The goal is the strain along [100] under uniaxial stress at which Si3Ge (P2/m) has a volume per atom of 20.667 Å³, to within 0.010 Å³. Runs use PET-OMAD-S in UPET. Runs are only possible at the settings -1, -0.5, 0, +0.5 and +1 %.

We start at -1 % and obtain 20.477 Å³.

The current result is too low, and stretching a crystal usually gives it more volume. The search therefore moves to 0 % and obtains 20.603 Å³.

A linear estimate from the last two points puts the target near +0.51 %. We run at +0.5 %, the closest setting, and get 20.667 Å³.

This matches the target of 20.667 Å³ within tolerance. The search stops after three runs.